Identification of a crystal with a specified band gap among crystals that contain yttrium

From a set of 12 crystals that contain yttrium, a crystal with a band gap of 4.87 eV, within 0.20 eV, is to be found by successive optB88-vdW calculations with VASP 6.6.1. The crystal structures were not relaxed in these calculations but taken from a prior relaxation with r2SCAN. The following table gives the mean atomic mass of each candidate, which is known in advance.

<table>
<tr><th>candidate</th><th>structure</th><th>mean atomic mass (u)</th></tr>
<tr><td>YRe2SiC</td><td>Cmcm</td><td>100</td></tr>
<tr><td>YScIn2N4</td><td>I-4m2</td><td>52</td></tr>
<tr><td>LuYTl6</td><td>P4/mmm</td><td>186</td></tr>
<tr><td>Y2Si2O7</td><td>C2/m</td><td>31</td></tr>
<tr><td>YTaO4</td><td>P2/c</td><td>56</td></tr>
<tr><td>Ba2YTaO6</td><td>P4/mmm</td><td>64</td></tr>
<tr><td>Y3In2N5</td><td>Immm</td><td>57</td></tr>
<tr><td>Y2AlN3</td><td>Immm</td><td>41</td></tr>
<tr><td>LaYGa2O6</td><td>I-42m</td><td>46</td></tr>
<tr><td>YScO3</td><td>R-3c</td><td>36</td></tr>
<tr><td>YRe2GeC</td><td>Cmcm</td><td>109</td></tr>
<tr><td>La2YTi3O9</td><td>P4/mmm</td><td>44</td></tr>
</table>

The choice of candidates is guided by earlier results for crystals that contain yttrium, in which those with a higher mean atomic mass mostly show a smaller band gap. Calculation of the first candidate, La2YTi3O9, gives 0.00 eV. The value falls short of the target, so a candidate with a lower mean atomic mass is chosen. For Y2Si2O7 (31 u), 4.85 eV is obtained. The target of 4.87 eV is thus met by this crystal, and no further candidates were examined.